For 11 crystals that contain oxygen, MACE-MPA-0 calculations in MACE determine the density one crystal at a time until one matches 2.25 g/cm³ within 0.10 g/cm³.

Each candidate comes with a known mean atomic mass, listed below.

| candidate | structure | mean atomic mass (u) |
|---|---|---|
| Ag3AsO3 | R3c | 63.8 |
| LiYTeO | P3m1 | 59.9 |
| Na2SnAsCO7 | P2_1/m | 30.3 |
| Ba2BiSbO6 | P4/mmm | 70.1 |
| Re2MoO9 | P-3m1 | 51.0 |
| Ti2GeSnO8 | Pmmm | 34.6 |
| CaLi2Si2O6 | R-3 | 18.7 |
| Zr3HfO8 | Amm2 | 48.3 |
| Mg3Zn2O5 | Immm | 28.4 |
| ZrSnO4 | Pmma | 45.7 |
| TaFeO4 | I-4m2 | 50.1 |

The search draws on a trend from earlier results: crystals that contain oxygen with a higher mean atomic mass mostly have a higher density.

The first candidate is ZrSnO4, with a density of 5.84 g/cm³. Too high, so we choose CaLi2Si2O6, whose mean atomic mass is lower at 18.7 u. Its result is 2.26 g/cm³. This crystal reaches the target of 2.25 g/cm³ within the tolerance, and the search stops.